Target: a mean nearest-neighbour distance of 2.734 Å for PdBiSe (P2_13), within 0.005 Å. Setting varied: share of Se replaced by Te. Method: PBEsol in VASP 6.6.1. The data set covers 0, 25, 50, 75 and 100 % and no other settings.

The first run, at 50 %, gives 2.680 Å. This is too low. One run does not show which way to go, so a second run is made at 25 %. It gives 2.661 Å. This moved away from the target. So we go the other way, to 75 %. The result is 2.705 Å. Still short of the target. We continue in the same direction to 100 %, which gives 2.737 Å. The target is met within the tolerance. The search ends after four runs. Interpolating between the runs gives about 97.7 % for exactly 2.734 Å.